Finding the share of P replaced by N that gives BP (rock salt) a target lattice parameter a

The search looks for the share of P replaced by N that brings the lattice parameter a of BP (rock salt) to 3.81 Å within 0.04 Å, using PBE calculations in VASP. Only the settings 0, 25, 50, 75 and 100 % are available for runs.

Starting at 0 %, the result is 4.33 Å.

The value from the first run, made at an end of the range, is too high. The settings left all lie on one side. The next run uses 50 % and yields 4.03 Å.

A straight line through the last two runs reaches the target at about 87 %. The nearest available setting, 75 %, gives 3.82 Å.

The tolerance is met, which completes the search after three runs.